## Search over biaxial strain in the (10-10) plane for a chosen band gap of ZnS (wurtzite)

Calculations with PBE in GPAW 26.7.0 were used to find at which biaxial strain in the (10-10) plane the band gap of ZnS (wurtzite) came to 1.97 eV, within 0.01 eV. At no setting other than -1, 0, +1 and +2 % was a run possible.

The search began at 0 %, where the calculation gave 2.08 eV. With the result too high and no direction yet known, the next run was placed at +1 %. It gave 1.97 eV. This lay within the tolerance, and no further settings were tried.